Which of 10 crystals that contain mercury has an effective hole mass of 0.21 mₑ, within 0.02 mₑ? The effective hole mass is calculated for one candidate at a time with WC in GPAW. Before these calculations, all structures were relaxed with PBEsol.

Candidates and their band gap, from prior calculations:

```
candidate    structure  band gap (eV)
Cd2HgS3           P3m1           0.31
Mg2HgS3           P3m1           1.01
ZnCd2HgTe4          Cm           0.31
Zn2HgS3           P3m1           0.62
Be2HgS3           P3m1           1.05
Ag6HgCl8         Fm-3m           0.75
Cd4HgS5           Imm2           0.62
Mg2ZnHg2Te5         Cm           0.64
Mg5HgTeSe5        P3m1           0.58
Mg3HgTe2SeS       P3m1           0.41
```

Trend from earlier results, limited to crystals that contain mercury: larger band gap, mostly larger effective hole mass. Candidates are picked accordingly. First calculated: Be2HgS3, at 0.52 mₑ. This is too high, so the next candidate has a smaller band gap: Zn2HgS3, with 0.62 eV. It gives 0.27 mₑ. Linear estimate: band gap about 0.52 eV. Nearest remaining candidate: Mg5HgTeSe5, at 0.58 eV. Result: 0.42 mₑ. The result for Mg5HgTeSe5 lies further from the target, although the band gap suggested otherwise. The search continues with this in mind. To bring the value down, Cd2HgS3 is taken next, with a smaller band gap of 0.31 eV. It gives 0.13 mₑ. Joining the last two results by a straight line, the target corresponds to a band gap near 0.38 eV. Next is Mg3HgTe2SeS, at 0.41 eV, giving 0.20 mₑ. The target value 0.21 mₑ is met by this crystal, and the search stops.